### Picking one of the crystals that contain aluminium by its band gap

Here we search 11 crystals that contain aluminium for a band gap of 1.972 eV. The tolerance is 0.200 eV. We calculate one candidate after the other with PBEsol in FLEUR. The crystal structures were relaxed beforehand with a different method, LDA. Each candidate comes with a known mean atomic mass, listed here:

```
candidate    structure  mean atomic mass (u)
Al6Co2Ni         P-3m1                 37.61
MnAl2Ni         P4/mmm                 41.90
AlAuO2            R-3m                 63.99
ZnAl2O4         spinel                 26.19
TaAlGe2O6        Fm-3m                 44.92
La2ScAlO6       P4/mmm                 44.58
AlN        zinc blende                 20.49
AlP           wurtzite                 28.98
AlN           wurtzite                 20.49
InAlSb2          P-4m2                 96.33
Hf2Al3Au          R-3m                105.82
```

Among crystals that contain aluminium, a higher mean atomic mass mostly goes with a smaller band gap, according to earlier results. That helps us pick the next candidate. First candidate: ZnAl2O4. Its band gap is 4.173 eV. Too high. The next candidate should have a higher mean atomic mass. We choose AlAuO2, whose mean atomic mass is 63.99 u, and get 0.719 eV. A linear estimate through the last two points gives a mean atomic mass of about 50.28 u. Among the remaining crystals, TaAlGe2O6 is nearest (44.92 u). We get 1.972 eV. The search is over after three runs: this crystal is the one we were looking for.